### Finding the share of I replaced by Br that gives CsRbSnI6 (F-43m) a chosen maximum zone-centre vibration frequency

Our aim is a maximum zone-centre vibration frequency of 204.4 cm⁻¹ for CsRbSnI6 (F-43m), within 1.0 cm⁻¹, by choosing the share of I replaced by Br. We find the right setting through PET-OMAD-S calculations done with UPET. We are restricted here to a fixed set of settings, namely 0, 33.3, 66.7, 83.3 and 100 %.

A first run at 66.7 % gives a value of 200.8 cm⁻¹.
We are too low so far, but one point alone does not show the direction. A run at 100 % gives 208.4 cm⁻¹.
If we draw a straight line through the last two results, it meets the target near 82 %. We therefore run at 83.3 %, the closest available setting, and obtain 204.5 cm⁻¹.
This value is close enough to the target, so the search is finished.

Let us collect the runs from this section in one table, keeping the order in which they were done.

| share replaced (%) | max. vibration at Γ (cm⁻¹) |
|---|---|
| 66.7 | 200.8 |
| 100 | 208.4 |
| 83.3 | 204.5 |